## Finding the biaxial strain in the (0001) plane at which AlIn3As4 (R3m) reaches a target minimum direct gap

Find the biaxial strain in the (0001) plane at which AlIn3As4 (R3m) has a minimum direct gap of 0.269 eV, within 0.005 eV. The runs use r2SCAN+D4 in VASP 6.6.1. Structures: relaxed with PBE before the calculations reported here. Runs are possible only at -1.5, -0.75, 0, +0.75 and +1.5 %.

Run 1, at -1.5 %, gives 0.340 eV.

An end setting was used first and its value is too high. Only one side is left to search, and 0 % comes next, with 0.299 eV.

Drawing a straight line through the last two points puts the target near +1.10 %. We run the nearest setting, +0.75 %, and get 0.267 eV.

The result meets the target 0.269 eV within the tolerance, so no further run is needed.